The question is which of 12 films with (0001) faces has a surface energy of 1.19 J/m². A tolerance of 0.07 J/m² is allowed. Each candidate is calculated one at a time with rigid-ion Morse in LAMMPS 22 Jul 2025.

From earlier calculations we have the following mean nearest-neighbour distances.

```
candidate      crystal structure    film  mean nearest-neighbour distance (Å)
MgSiO3(0001)                 R-3  18.3 Å                               1.7733
MgO(0001)               P6_3/mmc   6.3 Å                               2.0247
TiZnO3(0001)                 R-3  14.1 Å                               1.9241
Gd2O3(0001)                 R-3c   5.0 Å                               2.1511
MgGeO3(0001)                 R-3  18.6 Å                               1.8809
CaSnO3(0001)                 R-3   5.1 Å                               2.0847
MgTiO3(0001)                 R-3  18.5 Å                               1.9302
ZnSnO3(0001)                 R-3  18.7 Å                               2.0008
SiO2(0001)                P3_221   5.4 Å                               1.5123
Al2O3(0001)                 R-3c  13.0 Å                               1.7710
Sc2O3(0001)                 R-3c   9.6 Å                               2.0048
Li2MnO2(0001)              P-3m1   5.2 Å                               2.0245
```

The choice rests on earlier results for films with (0001) faces. There, a larger mean nearest-neighbour distance mostly comes with a lower surface energy.

1. First candidate: Al2O3(0001), with a surface energy of 2.73 J/m².
2. This is too high. So a crystal with a larger mean nearest-neighbour distance comes next. That is CaSnO3(0001), with a mean nearest-neighbour distance of 2.0847 Å. It gives 0.96 J/m².
3. The linear estimate from the last two results is a mean nearest-neighbour distance of about 2.0439 Å. The closest remaining candidate is MgO(0001), with 2.0247 Å. Its result is 0.88 J/m².
4. The value for MgO(0001) moved further from the target. The tendency with mean nearest-neighbour distance does not hold here. The search proceeds. Since the value was below the target, we chose a crystal with a smaller mean nearest-neighbour distance. The choice was MgTiO3(0001), at 1.9302 Å, which gave 1.09 J/m².
5. The last two results define a straight line. It reaches the target at a mean nearest-neighbour distance of roughly 1.8852 Å. The nearest candidate left is MgGeO3(0001), at 1.8809 Å, which gives 1.22 J/m².

The result meets 1.19 J/m². So this crystal is the answer.